The search concerned Mg2ZnCdO4 (P4/mmm): at which pressure would its band gap be 0.317 eV, within 0.007 eV? It was carried out with PBEsol in FLEUR. No settings other than 0, 3, 6 and 12 GPa could be used for the runs.

A first run was made at 3 GPa. It gave 0.210 eV. The value was too low. Since one run alone did not indicate the direction, a second one followed at 0 GPa, giving 0.171 eV. A straight line through the last two runs reached the target at about 11.2 GPa. The nearest available setting was 12 GPa, which gave 0.314 eV. This lay within the tolerance of the target, and the search ended there after three runs.